Among 8 crystals of space group I4_122, one with a formation energy of -1.30 eV/atom, within 0.04 eV/atom, was sought by calculating candidates in sequence with VASP and r2SCAN. For all candidates the mean atomic mass is known beforehand, as shown here.

```
candidate  mean atomic mass (u)
CdAs2                      87.4
CdP2                       58.1
MnCuO2                     37.6
Ta8Ni3Pt                  151.6
PdPtS2                     91.4
NiCuO2                     38.6
HgAs2                     116.8
CdBi2                     176.8
```

The choice was guided by earlier results for crystals of space group I4_122, in which a higher mean atomic mass mostly came with a higher formation energy. A first calculation for Ta8Ni3Pt gave -0.30 eV/atom. This is too high, so I turned to a crystal with a lower mean atomic mass: NiCuO2, whose mean atomic mass is 38.6 u. It gave -0.91 eV/atom. To bring the value down, I chose MnCuO2, whose mean atomic mass is lower at 37.6 u. Its result was -1.32 eV/atom. That places the crystal within the tolerance, and the search among the candidates ended there.